### Finding the share of Te replaced by Se that gives CdCu2SiTe4 (Aem2) the lattice parameter b we want

Here is how I looked for the share of Te replaced by Se that brings the lattice parameter b of CdCu2SiTe4 (Aem2) to 8.856 Å, within 0.030 Å. All runs used PET-MAD-S 1.6 in UPET. Runs are possible at 0, 12.5, 62.5, 87.5 and 100 % and at no setting in between.

First I tried 100 % and got 8.155 Å. Because the starting run was at the edge of the settings and fell short, the candidates narrowed to one side. Running 87.5 % gave 8.335 Å. A straight line through the last two runs reaches the target at about 51 %. The nearest setting available is 62.5 %, which gave 8.477 Å. The step was in the right direction but too short, so the next run was at 12.5 %, giving 8.783 Å. A linear estimate from the last two runs gives about 1 %. Running at 0 %, the nearest setting available, gave 8.861 Å. Since that falls inside the tolerance, no further runs were needed. In total it took five runs.